We want the share of Se replaced by Te that brings the lattice parameter c of In2Cu2Se3S (C2) to 5.7904 Å, with a tolerance of 0.0200 Å. To find it, we run calculations with PBE in GPAW at several settings. The available settings are limited to 0, 33.3, 66.7 and 100 %.

At 33.3 %, the first calculation gives 5.8944 Å.

Too high so far. To see which way the value moves, we make a second run at 100 %, which gives 6.1166 Å.

A linear estimate from the last two runs puts the target at roughly 2 %. The nearest setting we can use is 0 %, which gives 5.7978 Å.

That is close enough to the target of 5.7904 Å, and we can stop.